Which biaxial strain in the (110) plane gives HfN (rock salt) the desired volume per atom

Target: a volume per atom of 11.81 Å³ for HfN (rock salt), within 0.03 Å³. Setting: biaxial strain in the (110) plane. Method: PBE in VASP. Calculations are available only at -1.2, 0, +1.2 and +2.4 %.

The search begins at 0 %, with a result of 11.65 Å³. Because stretching a crystal usually gives it more volume, a result that is too low points to +2.4 %. That setting gives 12.02 Å³. The last two runs suggest, by a straight line, about +1.0 %. The closest setting we can use is +1.2 %. It yields 11.83 Å³. This is within the tolerance of the target, so the search stops.

The following table gives every run in sequence.

| strain (%) | volume per atom (Å³) |
|---|---|
| 0 | 11.65 |
| 2.4 | 12.02 |
| 1.2 | 11.83 |